Which biaxial strain in the (001) plane brings ZnCdTe2 (Cm) to the wanted density

The question was at which biaxial strain in the (001) plane the density of ZnCdTe2 (Cm) reaches 5.49 g/cm³, within 0.02 g/cm³. I answered it with r2SCAN calculations in VASP. For the setting itself, the options are limited to -3, -1.5, 0, +1.5 and +3 %.

I started at 0 %, which gave 5.65 g/cm³. With the current value too high, and given that stretching a crystal usually lowers its density, the sensible next step was +3 %. It produced 5.49 g/cm³. Since that falls inside the tolerance, no further runs were needed. In total it took two runs.